We want to find the thickness of a film with (001) faces at which the work function of TiCoSi (Pnma) reaches 3.742 eV, within 0.004 eV. To answer this, we run calculations with PBE in Quantum ESPRESSO. Only the settings 3.4, 6.9, 10.3 and 13.8 Å are open to us for calculations.

We start at 6.9 Å and obtain 3.830 eV. We are above the target but cannot yet tell which way to go, so we run at 3.4 Å as well. This gives 3.903 eV. The last step goes in the wrong direction, so we try 10.3 Å, on the other side. This gives 3.751 eV. The last change helps but falls short, so the next run goes further, to 13.8 Å. It yields 3.742 eV. The search stops here, with four runs in total, because this value matches 3.742 eV closely enough.